### Search over biaxial strain in the (001) plane for a target density of La4Y2O9 (C2/m)

For La4Y2O9 (C2/m), I searched for the biaxial strain in the (001) plane that brings the density to 6.18 g/cm³ ± 0.01 g/cm³. All runs used MACE-MPA-0 in MACE 0.3.16. My runs are restricted to a fixed set of settings, namely 0, +1, +2 and +3 %.

I started at +1 % and obtained 6.15 g/cm³.

The last value was too low. Because stretching a crystal usually lowers its density, I chose 0 % for the next run, and it gave 6.18 g/cm³. The result lies within the tolerance of the target, so no further runs are needed.